The question here is which of 11 crystals of space group R3m has a basal-plane lattice thermal conductivity at 300 K of 130.6 W/(m K), within 5.0 W/(m K). The basal-plane lattice thermal conductivity at 300 K is calculated with PET-OMat-S in UPET, for one candidate at a time.

The table below lists the mean atomic mass, already known, for each of the candidates.

```
candidate   mean atomic mass (u)
Al2In3P5                      55
GaInN2                        53
GaBAs2                        58
Al2In3Sb5                    101
Al4CdAs4Se                    60
Al2In3As5                     77
ScInN2                        47
Al7As6P                       48
AlBAsN                        32
AlGaBi2                      129
Al2Ga3N5                      33
```

Earlier results for crystals of space group R3m show that those with a higher mean atomic mass mostly have a lower basal-plane lattice thermal conductivity at 300 K. This guides the choice among the candidates.

For the first candidate, AlGaBi2, the basal-plane lattice thermal conductivity at 300 K is found to be 10.8 W/(m K). As the last result is too low, we move to GaInN2, whose mean atomic mass is lower at 53 u, and obtain 66.9 W/(m K). Since the result falls short of the target, we turn to a lower mean atomic mass and take AlBAsN, with 32 u, which gives 136.4 W/(m K). On a linear estimate from the last two results, the target corresponds to a mean atomic mass of roughly 34 u. The closest remaining candidate is Al2Ga3N5, at 33 u, which yields 129.0 W/(m K). With this value inside the tolerance, the crystal in question has been found.